Pressure as a control on the volume per atom of Ti2TaNbCo8 (R3m)

Our target is a volume per atom of 11.72 Å³ for Ti2TaNbCo8 (R3m), within 0.02 Å³. We vary the pressure and calculate each setting with PBEsol in VASP 6.6.1. We restrict the search to 0, 2.5, 5 and 7.5 GPa, since these are the only settings at which a run is possible.

The first run, at 0 GPa, gives 11.94 Å³.

So far the result is too high. We know that pressure lowers the volume per atom. This points us to 2.5 GPa, and the run there gives 11.82 Å³.

If we draw a straight line through the last two results, it hits the target near 4.6 GPa. At 5 GPa, the nearest setting, we obtain 11.71 Å³.

This is within the tolerance, so the search stops here.